## Finding a crystal with a set band gap among crystals that contain silicon

I have 11 crystals that contain silicon to choose from, and I want one with a band gap of 0.5 eV within 0.1 eV. I compute the band gap for one candidate at a time, with HSE06 in PySCF 2.15.1. Before these calculations, the structures had been relaxed with PBEsol. Here is the mean atomic mass of every candidate, known in advance.

```
candidate  structure  mean atomic mass (u)
Si7Ge           Amm2                  33.7
SiGe3           C2/m                  61.5
SiGe           P-6m2                  50.4
SiGe7          P-43m                  67.1
SiSn3          P-4m2                  96.1
SiC3           P-4m2                  16.0
SiC             P3m1                  20.0
SiGeN2O           Cm                  28.9
SiGe            Imm2                  50.4
SiGe6Sn         P3m1                  72.8
SiGe5Sn2        P3m1                  78.6
```

Earlier results for crystals that contain silicon indicate that the band gap tends to be smaller when the mean atomic mass is higher, so I chose candidates with this in mind.

I started with SiGe (Imm2). Its band gap comes out as 1.1 eV.

Since the result is too high, I moved to SiGe3, whose mean atomic mass is higher at 61.5 u. The result is 0.5 eV.

I therefore ended the search here, since this is the crystal I set out to find.